This search looks for a formation energy of -1.225 eV/atom, within 0.060 eV/atom, among 10 crystals of the NiAs type. Each candidate is calculated in turn with AM05 in SIESTA 5.4.2. Earlier calculations give the volume per atom of each candidate, as listed below.

```
candidate  volume per atom (Å³)
CoSb                       16.4
CoAs                       13.4
CoBi                       18.3
NbTe                       23.1
SiGe                       17.8
InSn                       28.7
CdSe                       22.9
NbN                        10.6
AlSb                       23.2
TiTe                       20.9
```

The choice of candidates follows a trend in earlier results for crystals of the NiAs type. There, a larger volume per atom mostly comes with a higher formation energy.

NbTe is calculated first. The result is -0.051 eV/atom. This exceeds the target. The next candidate has a smaller volume per atom. We choose CoAs, with 13.4 Å³, which yields -0.243 eV/atom. The value lies above the target, so we move to a smaller volume per atom. NbN has 10.6 Å³ and gives -1.314 eV/atom. A total of three runs did not yield the wanted crystal. The search rule, together with these results, points to a volume per atom between 10.6 Å³ and 13.4 Å³. None of the untried candidates has a volume per atom within these bounds. The result closest to the target was that of NbN, at -1.314 eV/atom.